The pressure at which the lattice parameter c of Al2InAs2P (I-4m2) reaches 17.3808 Å, within 0.0090 Å, is sought by calculations with SevenNet-0 in SevenNet 0.13.0. Runs are possible only at the following settings: 0, 0.5, 1 and 2 GPa.

The first run, at 0 GPa, gives 17.5495 Å. The value obtained so far is too high. Since pressure usually shortens the lattice parameters, 1 GPa was run next, and 17.4600 Å was obtained. A straight line through the last two runs reaches the target at about 1.88 GPa. The nearest available setting, 2 GPa, gives 17.3781 Å. This lies within the tolerance of the target, and the search is stopped here.